Adjusting pressure to reach a chosen shortest interatomic distance for CsPbCl3 (cubic perovskite)

This search looks for the pressure giving CsPbCl3 (cubic perovskite) a shortest interatomic distance of 2.283 Å, with a tolerance of 0.020 Å. Each run is a PBEsol calculation in the unnamed code. Runs can only be done at -2, -1, 0, 1.8, 4.2, 9, 18, 30, 45 and 60 GPa. Nothing in between is available.

First run at 0 GPa: 2.809 Å. Current result too high. Physically, pressure usually brings the atoms closer together. That points towards 30 GPa, which returns 2.427 Å. Drawing a straight line through the last two points puts the target near 41.3 GPa. We run the nearest available setting, 45 GPa, and get 2.351 Å. By a linear estimate the target sits at about 58.4 GPa, so the next run is at the nearest available setting, 60 GPa. Result: 2.292 Å. Inside the tolerance, so no further runs are needed. Four runs in all.